We want to find, among 13 crystals that contain hafnium, one whose minimum direct gap is 1.576 eV to within 0.100 eV. Each candidate is calculated in turn with r2SCAN in VASP.

From previous calculations we already know the formation energy of each candidate. These values are listed here.

```
candidate,formation energy (eV/atom)
HfTiO4 (Pmmn),-3.522
Hf3TiO8 (C222),-3.752
Mg4HfTiO8 (C2/m),-3.272
Hf2InCuO6 (R3),-2.751
Zr3HfSe8 (C222),-1.427
Ba2ZrHfO6 (Fm-3m),-3.704
BaHf2SnO6 (Pmm2),-3.246
ZrHfTi2S8 (C2/m),-1.644
ZrHfSn2O8 (Pm),-2.777
HfSnO4 (I4_1md),-2.870
Sr2CaHf3O9 (P4/mmm),-3.675
Hf2NiPtGe2 (P-4m2),-0.935
MgHfAl2O6 (P4/mmm),-2.976
```

Among crystals that contain hafnium, a higher formation energy has mostly gone together with a smaller minimum direct gap in earlier results. We use this to choose the next candidate.

1. A first calculation for Hf3TiO8 gives a minimum direct gap of 3.500 eV.
2. That is too high, so a crystal with a higher formation energy is next: ZrHfSn2O8, whose formation energy is −2.777 eV/atom. It gives 3.625 eV.
3. With ZrHfSn2O8 the value moved the wrong way, so factors other than the formation energy must play a part. The search goes on. Because the result is too high, we choose Zr3HfSe8 next, whose formation energy of −1.427 eV/atom is higher. Its value is 0.266 eV.
4. The linear estimate from the last two results is a formation energy of about −1.953 eV/atom, so we take ZrHfTi2S8, whose formation energy of −1.644 eV/atom is nearest among those left. It gives 0.146 eV.
5. The value for ZrHfTi2S8 moved against the expected direction, so the formation energy is not all that counts here. We proceed with the remaining candidates. Because the result is too low, we choose Hf2InCuO6 next, whose formation energy of −2.751 eV/atom is lower. Its value is 1.560 eV.

That matches the target of 1.576 eV closely enough, and this crystal is the one the search was after.